Here is our question. Which of 10 crystals that contain strontium has an effective electron mass of 0.56 mₑ, within 0.03 mₑ? We calculate the effective electron mass for one candidate at a time, using PBE+D3 in SIESTA.

For each candidate, the band gap has been calculated before. These values are collected below.

```
candidate,structure,band gap (eV)
BaSrO4,Pmmn,2.5
SrCaSn2O6,Fm-3m,0.8
Ba3Sr2CdO6,Pmmm,0.9
BaSrO4,P4/mmm,2.7
Ba4SrCdO6,Pmmm,1.8
SrSnO3,Pnma,1.6
Sr5CdO6,Pmmm,2.2
Ba2Sr3CdO6,Pmm2,1.8
BaSrH3NO6,P-6,2.6
SrO2,I4/mmm,2.8
```

Earlier work on crystals that contain strontium gives us a hint. If the band gap is larger, the effective electron mass is mostly larger as well. We follow this hint when choosing.

The search starts at SrO2. There the effective electron mass is 1.05 mₑ.

The value lies above the target. The next candidate should have a smaller band gap. Sr5CdO6 has 2.2 eV, and it gives 0.41 mₑ.

By a straight line through the last two points, the target lies near 2.3 eV in band gap. BaSrO4 (Pmmn) (2.5 eV) is nearest and gives 0.58 mₑ.

This crystal is the one we wanted. The search ends after three runs.